### Looking through films that contain tellurium for a crystal of the right ionisation energy

We want to find, among 10 films that contain tellurium, one with an ionisation energy of 6.097 eV (within 0.050 eV). Each candidate is calculated in turn using HSE06 in the unnamed plane-wave code. Here is the band gap for each candidate, taken from earlier calculations:

| candidate | crystal structure | film | band gap (eV) |
|---|---|---|---|
| AuSbTe(110) | C2/c | 12.6 Å | 0.716 |
| TeO2(100) | P2_12_12_1 | 4.3 Å | 4.843 |
| Sc2TeS2(010) | Immm | 10.1 Å | 2.122 |
| ZnBeTe2(110) | I-42d | 4.1 Å | 3.478 |
| MgAg2GeTe4(100) | I-42m | 15.8 Å | 0.786 |
| Ag2SnTe2Se(010) | Cmc2_1 | 6.7 Å | 1.663 |
| Ga2In2Te5S(010) | Cm | 8.3 Å | 2.130 |
| Sn2Te5(100) | C2/m | 17.5 Å | 1.237 |
| Ga2GeTe(110) | I-42d | 16.8 Å | 1.124 |
| Zn4CdTeSe4(11-20) | R3m | 6.1 Å | 2.625 |

To choose the next candidate, it helps that for films that contain tellurium a larger band gap has mostly gone with a higher ionisation energy in earlier results.

For the first calculation I took Ga2In2Te5S(010). The result is 5.922 eV.

Since the result is too low, I moved to a crystal with a larger band gap, namely Zn4CdTeSe4(11-20) (2.625 eV), which gives 6.096 eV.

So this is the one, and the search ends after two runs.